At what strain along [1-100] under uniaxial stress does the mean nearest-neighbour distance of GaInSb2 (P3m1) equal 2.7486 Å to within 0.0008 Å? This is determined by PBE calculations in VASP. Runs can be performed at -2, -1, 0, +1 and +2 %, and at no other setting.

At 0 % the calculation yields 2.7446 Å. It is known that stretching a crystal usually moves its atoms apart. With the present value too low, the next run uses +2 % and gives 2.7491 Å. With this result the target of 2.7486 Å is reached within the tolerance, and the search stops.